This search looked for a crystal among 15 crystals of three elements with a minimum direct gap of 1.7 eV, within 0.1 eV. The minimum direct gap was computed one candidate at a time, with r2SCAN+rVV10 in VASP. The atomic positions and cell shapes came from an earlier relaxation with rVV10. The known mean atomic mass of the candidates is listed in the next table.

| candidate | structure | mean atomic mass (u) |
|---|---|---|
| Hf2SeS3 | P3m1 | 89 |
| GeSnO2 | Cmc2_1 | 56 |
| GeSnO2 | Pmn2_1 | 56 |
| GeSnTe2 | Pmn2_1 | 112 |
| WTeSe | P-3m1 | 130 |
| SrSnO2 | Cmc2_1 | 60 |
| MoTeSe | P-3m1 | 101 |
| AuHO2 | Pmn2_1 | 57 |
| GeSnS2 | Pmn2_1 | 64 |
| WMo3O12 | Pm | 41 |
| CdSnO2 | P4mm | 66 |
| GeSnSe2 | Pmn2_1 | 87 |
| ZrPtS4 | P2/m | 69 |
| CrMoS4 | P-6m2 | 46 |
| Ge2As2Te5 | P-3m1 | 104 |

Earlier results for crystals of three elements showed that those with a higher mean atomic mass mostly had a smaller minimum direct gap, and this was used to guide the choice of candidates.

The first calculation was for GeSnO2 (Cmc2_1), and the result was 2.4 eV.

This was too high, so a crystal with a higher mean atomic mass was chosen next: Hf2SeS3, whose mean atomic mass was 89 u. It gave 1.7 eV.

This crystal was therefore the one sought, found after two runs.